Biaxial strain in the (0001) plane as a route to a target volume per atom in FeNiPt (P3m1)

For FeNiPt (P3m1), the aim is a volume per atom of 12.27 Å³, within 0.02 Å³, and the biaxial strain in the (0001) plane needed for it is sought through calculations with EAM in LAMMPS. Runs could be performed at 0, +1, +2 and +3 % and at no other settings.

To begin with, a run at 0 % gives 12.14 Å³.
Here the value was too low, and stretching a crystal usually gives it more volume. The next setting chosen on that basis was +2 %, giving 12.41 Å³.
A straight line through the last two runs reaches the target at about +1.0 %. The nearest available setting is +1 %, which gives 12.27 Å³.
The result falls within the tolerance, which concluded the search.